I looked for a crystal among 11 crystals that contain silicon with a band gap of 5.85 eV, within 0.10 eV, calculating the band gap for one candidate at a time with PBE0@PBE in GPAW. I took the geometries from a prior relaxation with r2SCAN.

The mean atomic mass of each candidate is already known and is listed in the following table.

```
candidate,mean atomic mass (u)
Hf2SiSnO8 (Imm2),53
HfSiO4 (I4_1md),45
MgZn2CdSi2O8 (C2),32
Si15Ge (Amm2),31
Si2GeSnO8 (Immm),31
Hf2Si2SO7 (Cm),46
Si2GeO6 (C2),25
ZnSiO3 (R-3),28
Si3Ge3N8 (P31c),30
Zr3SiO8 (P2/m),36
SiO2 (P3_221),20
```

In earlier results for crystals that contain silicon, the ones whose mean atomic mass is higher mostly have a band gap that is smaller. This trend, which I apply only within crystals that contain silicon, guided the choice.

1. The first candidate is Si2GeSnO8, whose band gap comes out as 5.26 eV.
2. Because this is too low, I picked Si3Ge3N8 next, with a lower mean atomic mass (30 u). The calculation yields 5.86 eV.

This crystal is therefore the one I was looking for.